## Searching over the share of Se replaced by Te for a wanted mean nearest-neighbour distance in Cd2SeS (P3m1)

The aim is to find the share of Se replaced by Te at which Cd2SeS (P3m1) has a mean nearest-neighbour distance of 2.639 Å, to within 0.003 Å. The runs use PBE in the unnamed plane-wave code. The available settings are 0, 33.3, 66.7 and 100 %, and no others.

The search begins at 0 %, with a result of 2.597 Å. We started at the end of the range, and the result came out too low. That leaves settings on one side only. Next is 33.3 %, which gives 2.614 Å. A linear estimate from the last two points puts the target near 82 %. We run the closest available setting, 66.7 %, and get 2.629 Å. The last two runs, joined by a straight line, point to about 89 %. So the next run is at 100 %, the nearest setting available, and it gives 2.645 Å. This search comes up empty. The results for 66.7 % and 100 %, which are next to each other, bracket 2.639 Å, but neither is within the tolerance. 100 % gets closest, at 2.645 Å. A straight line between them crosses the target at roughly 88 %.